The question here is which of 15 crystals of space group Imm2 has a density of 3.900 g/cm³, within 0.200 g/cm³, where the density is calculated with PBEsol in VASP one candidate at a time. The following table lists the mean atomic mass of all candidates, which is already available.

| candidate | mean atomic mass (u) |
|---|---|
| ZrTiVN3 | 38.7 |
| Al2InAs2P | 58.3 |
| HfNbVN3 | 60.7 |
| HfTiW2Mo2 | 131.0 |
| Nb2SnS | 84.1 |
| BiP3Te4Se2 | 97.0 |
| Si3Ge2C | 40.3 |
| Si3Ge2Sn | 58.0 |
| Mg4H3F5 | 16.3 |
| NiPtRuSi6 | 58.2 |
| Si3Sn | 50.7 |
| GeSn5C4 | 71.4 |
| Al2CoNi2 | 46.1 |
| AlGaInSb3 | 96.1 |
| Al2In5SbAs6 | 85.7 |

Since earlier results for crystals of space group Imm2 show that those with a higher mean atomic mass mostly have a higher density, we let the mean atomic mass guide which candidate comes next. Starting with GeSn5C4, the density is 6.622 g/cm³. That is too high, so a crystal with a lower mean atomic mass is next: Si3Ge2C, whose mean atomic mass is 40.3 u. It gives 3.975 g/cm³. That matches the target of 3.900 g/cm³ closely enough, and this crystal is the one the search was after.